The volume per atom of Zr2AlPd3Cl2 (I-4m2) depends on the pressure, and PBE+D3(BJ) runs in the unnamed code are used to find where it reaches 19.405 Å³, within 0.030 Å³. Runs are available only at the following settings: 0, 0.5, 1, 1.5 and 2 GPa.

Starting at 1 GPa, the run returns 19.542 Å³. It is known that pressure lowers the volume per atom. As the value so far is too high, 2 GPa is the appropriate next setting. It yields 19.244 Å³. The last two runs define a straight line that meets the target at about 1.46 GPa. The nearest possible setting, 1.5 GPa, yields 19.387 Å³. This is within the tolerance of the target, and the search ends after three runs.

The following table records every run in the sequence in which it was carried out.

```
pressure (GPa),volume per atom (Å³)
1,19.542
2,19.244
1.5,19.387
```